# Using the biaxial strain in the (001) plane to bring the strain normal to the plane of CoNi3Si8 (Pmmm) to a chosen value

What we set out to find was the biaxial strain in the (001) plane that brought the strain normal to the plane of CoNi3Si8 (Pmmm) to 1.30 % within 0.20 %, using PBE calculations in VASP 6.6.1. Only the settings -2, -1, +1 and +2 % are admissible for the calculations.

The first run, at +2 %, gave -1.44 %. Since a crystal that is stretched in a plane usually gets thinner across it, and our value was too low, we went to +1 % next. It came out at -0.75 %. We drew a straight line through the last two points, which hit the target near -2.0 %. We ran at -2 %, the closest setting we had, and got 1.66 %. Since -2 % and +1 % bracketed the target, we ran at -1 %, in between, and got 0.80 %. In the end no setting worked. The target of 1.30 % lay between the results for -2 % and -1 %, which were neighbours, but neither result fell within the tolerance. The closer one was -2 %, with 1.66 %. A straight line between the two results reached the target at about -1.6 %.